# Strain along [100] under uniaxial stress required for a target minimum optical phonon frequency in Si2GeSnO8 (P1)

For Si2GeSnO8 (P1), the strain along [100] under uniaxial stress that gives a minimum optical phonon frequency of 75.1 cm⁻¹ within 0.4 cm⁻¹ is determined with PBEsol, using the unnamed code. Runs are restricted to -2, -1, 0, +1 and +2 %.

A first run is made at −1 % and gives 72.5 cm⁻¹. A second run at −2 % is needed, because the first value is too low and one run gives no direction. It yields 74.9 cm⁻¹. This lies within the tolerance of the target, and the search is stopped here.